## Finding the right strain along [001] under uniaxial stress for a chosen volume per atom in VMo4Si10 (I4/mmm)

The aim is to find the strain along [001] under uniaxial stress that gives VMo4Si10 (I4/mmm) a volume per atom of 13.281 Å³, within 0.010 Å³. This is worked out with a series of calculations using PBEsol in VASP 6.6.1. The possible settings are -1.6, -0.8, 0, +0.8 and +1.6 %. Runs at other values are not an option.

The first run, at 0 %, gives 13.142 Å³.

The value so far is too low. Since stretching a crystal usually gives it more volume, the next setting to try is +0.8 %, which gives 13.208 Å³.

A linear estimate from the last two runs points to about +1.68 %. The nearest setting we can use is +1.6 %, and it gives 13.274 Å³.

This is close enough to the target of 13.281 Å³, and the search stops.